We looked among 15 crystals that contain sodium for one whose band gap came to 2.282 eV, within 0.200 eV, calculating one candidate after another with mBJ in VASP 6.6.1. All crystal structures had been relaxed beforehand using PBEsol. The table gives the mean atomic mass of each candidate, known in advance.

```
candidate,mean atomic mass (u)
NaLi5Sb2 (P3m1),37.7
Na2NbNO6 (R32),24.9
CsNaSeO4 (P-3m1),42.7
NaSbS3 (R3c),48.2
NaLiMgGeO4 (C2/m),23.9
NaLiBi2O6 (R3),54.4
NaInSe2 (R-3m),73.9
NaCrO2 (C2/m),26.7
Na2GaH4ClO4 (P4/nmm),18.3
NaInS2 (R-3m),50.5
NaBiS2 (R-3m),74.0
NaInO2 (R-3m),42.5
NaLiO (P4/nmm),15.3
Na8Se3S (Pm-3m),37.7
NaLiTiMoO6 (R3),27.0
```

The choice of candidates drew on a pattern seen earlier in crystals that contain sodium: where the mean atomic mass was higher, the band gap was mostly smaller. Na2GaH4ClO4 was calculated first. Its band gap came to 7.460 eV. Since the value was above the target, NaInSe2 was tried next, with a higher mean atomic mass of 73.9 u. The result was 2.103 eV. This was the crystal in question, since its value lay within the tolerance of the target.